## A screen of crystals that contain yttrium for a chosen volume per atom

The task is to find, among 11 crystals that contain yttrium, a crystal whose volume per atom is 16.318 Å³, within 0.600 Å³. Each candidate is calculated in turn with MACE-MPA-0 as implemented in MACE.

For all candidates, the mean atomic mass is known in advance, as given in the following table.

| candidate | mean atomic mass (u) |
|---|---|
| Y2AlRuO6 (P4/mmm) | 40.2 |
| La2YScO6 (P2_1/c) | 50.8 |
| CsYCdN2 (P222) | 72.4 |
| YSc3Ga3In2P9 (P31m) | 52.3 |
| YScIn2N4 (Cmmm) | 52.4 |
| YGeSbS4 (I-4m2) | 58.8 |
| Y2InN3 (Pmmm) | 55.8 |
| YGaIn2Te6 (P-6m2) | 115.4 |
| LaY3O6 (R3) | 50.2 |
| YScAlN3 (C2/m) | 33.8 |
| RbYCr2O6 (P4/mmm) | 37.4 |

Earlier results for crystals that contain yttrium show that those with a higher mean atomic mass mostly have a larger volume per atom. This tendency guides the choice among the candidates.

A first calculation for YScIn2N4 yields 13.060 Å³.

Since the result is too low, the next candidate should have a higher mean atomic mass. We choose CsYCdN2, with 72.4 u, and obtain 26.169 Å³.

The last two results define a straight line that reaches the target at a mean atomic mass of about 57.4 u. The nearest candidate still available is YGeSbS4, with 58.8 u, and its result is 23.666 Å³.

With the result above the target, we continue with Y2InN3, whose mean atomic mass is lower at 55.8 u. It gives 14.289 Å³.

For the wanted crystal, the guiding rule and the computed results point to a mean atomic mass in the range from 55.8 u to 58.8 u. None of the candidates not yet tried lies within that range, and so the search stops after the four runs. The nearest value we obtained was 14.289 Å³, for Y2InN3.